The aim is to find the share of Se replaced by Te that gives Ga2Se3 (Cc) a lattice parameter b of 12.54 Å, within 0.04 Å. This is worked out with a series of calculations using PBEsol in GPAW. Runs are possible at 0, 33.3, 66.7, 83.3 and 100 %, and at no other settings.

The first run, at 66.7 %, gives 12.22 Å. Since the result falls short and one run says nothing about the direction, we try 0 %, which gives 11.66 Å. The result moved away from the target, so we turn around and try 100 %, which gives 12.51 Å. That is close enough, and the search ends.